The question is which strain along [0001] under uniaxial stress brings the transverse strain of YCuO2 (P6_3/mmc) to 0.300 %, with a tolerance of 0.050 %. It is answered with PBEsol+U calculations in VASP. No runs can be made at settings other than -1.6, -0.8, +0.8 and +1.6 %.

The first run, at +0.8 %, gives −0.267 %. The next run uses −0.8 % and gives 0.277 %. It was chosen because the value so far is too low and a crystal that is stretched in one direction usually shrinks across it. This meets the target: at −0.8 %, the result is 0.277 %, after two runs in total.